## Matching a wanted Debye temperature among crystals that contain niobium

Here the aim is to find, among 10 crystals that contain niobium, one with a Debye temperature of 546 K, within 8 K. The calculations use PET-OMat-S in UPET and cover one candidate at a time.

For each candidate, the mean nearest-neighbour distance is already known from earlier calculations. The following table gives these values.

| candidate | mean nearest-neighbour distance (Å) |
|---|---|
| NbH2 (fluorite) | 1.9829 |
| Nb2Cr3Mo (R-3m) | 2.6402 |
| TaNbC (P-3m1) | 2.1941 |
| TaNb3AsP3 (Cm) | 2.5494 |
| NbAlBi (Cc) | 2.8275 |
| TaNbV2O8 (Imm2) | 1.9897 |
| HfTaNbN3 (P2_1/m) | 2.1956 |
| Nb2AsP (Cm) | 2.5679 |
| Ta2Nb3P5 (P-6m2) | 2.5478 |
| Ta3NbW2C6 (P-62m) | 2.2351 |

For crystals that contain niobium, a larger mean nearest-neighbour distance mostly goes with a lower Debye temperature. The search uses this as a guide.

1. Nb2AsP is the first candidate. Its Debye temperature is 475 K.
2. This is too low. So the next candidate should have a smaller mean nearest-neighbour distance. It is Ta3NbW2C6, with a mean nearest-neighbour distance of 2.2351 Å. It gives 527 K.
3. A linear estimate from the last two results places the target near a mean nearest-neighbour distance of 2.1135 Å. The closest remaining candidate is TaNbC (2.1941 Å). It gives 406 K.
4. The result for TaNbC goes the wrong way. The mean nearest-neighbour distance is therefore not the only factor. The search continues. Since the result is below the target, we turn to a crystal with a smaller mean nearest-neighbour distance, namely NbH2 (1.9829 Å). It gives 562 K.
5. On a straight line through the last two points, the target lies at a mean nearest-neighbour distance of about 2.0046 Å. TaNbV2O8, with 1.9897 Å, is nearest among those left. Its result is 545 K.

This crystal fits. Five runs were made in all.